### Searching crystals that contain silicon for a wanted effective electron mass

Which of 8 crystals that contain silicon has an effective electron mass of 0.44 mₑ, within 0.01 mₑ? We calculate the effective electron mass with r2SCAN in VASP, one candidate at a time. Earlier calculations provide the following values of the band gap for the candidates.

```
candidate,structure,band gap (eV)
Si4Ge5Sn,Cm,0.5
Si2GeO6,C222,5.4
MgZnSi2As4,I-4,1.5
Si3Ge2CN8,Pm,1.9
SiGeSn2O8,C2,3.3
Si2GeC,I-42d,0.7
Na2ZnSiO4,C222_1,3.8
SiSn3O8,P2/m,2.2
```

The choice follows a trend from earlier results for crystals that contain silicon: those with a larger band gap mostly have a larger effective electron mass. For MgZnSi2As4, the first candidate, the calculated effective electron mass is 0.38 mₑ. The value falls short, so the search moves to a larger band gap. SiSn3O8, at 2.2 eV, returns 0.25 mₑ. SiSn3O8 does not follow the rule of thumb: its result lies further from the target, so more than the band gap matters. A larger band gap should raise the value, so we try Si2GeO6 (5.4 eV) and find 0.54 mₑ. A straight line through the last two results puts the target at a band gap of about 4.3 eV. Among the crystals left, Na2ZnSiO4 comes nearest with 3.8 eV, and it gives 0.44 mₑ. The crystal thus fulfils the condition, and the search ends after four runs.